**The net spin moment per atom outside the frozen 4f shells of crystals of space group Pnma that contain iron: a screening study**

The task is to find, among 12 crystals of space group Pnma that contain iron, a crystal with a net spin moment per atom outside the frozen 4f shells of 1.040 μB, within 0.060 μB. Candidates are calculated one at a time with PBE in VASP 6.6.1. For each candidate, the volume per atom from previous calculations is given in the table below.

\begin{tabular}{lr}
\hline
candidate & volume per atom (Å³) \\
\hline
DyFePd & 19.1 \\
ErFe5Sn & 14.9 \\
Dy3FeGe2 & 22.3 \\
DyFeSn & 21.3 \\
Pr3FeSiGe & 25.0 \\
TmFe5Ge & 13.8 \\
SmZnFe2 & 17.7 \\
HoTlFe & 21.6 \\
DyFePb & 22.5 \\
DyFeGe & 18.1 \\
Tb2ErFeP2 & 20.1 \\
PrFe5Sn & 15.9 \\
\hline
\end{tabular}

In earlier results for crystals of space group Pnma that contain iron, the net spin moment per atom outside the frozen 4f shells is mostly smaller when the volume per atom is larger. This relation is used to select the next candidate. The first candidate is DyFeSn, with a calculated net spin moment per atom outside the frozen 4f shells of 0.000 μB. The value lies below the target, so PrFe5Sn, whose volume per atom is smaller at 15.9 Å³, is calculated next. It gives 1.536 μB. The linear estimate from the last two results is a volume per atom of about 17.6 Å³. SmZnFe2, with 17.7 Å³, is the nearest remaining candidate. Its result is 1.021 μB. This lies inside the tolerance, which identifies this crystal as the one sought.